For Fe3Co3Pb2C2 (Pmmm), we look for the biaxial strain in the (100) plane that brings the density to 10.739 g/cm³, allowing a tolerance of 0.008 g/cm³. Each run is a SevenNet-0 calculation in SevenNet 0.13.0. We are restricted here to a fixed set of settings, namely 0, +0.5, +1 and +1.5 %.

A first run at 0 % gives a value of 10.783 g/cm³. We know that stretching a crystal usually lowers its density. With the current value too high, this points to +0.5 % as the next setting, and the run there gives 10.733 g/cm³. Since this falls within the tolerance, the search ends after two runs.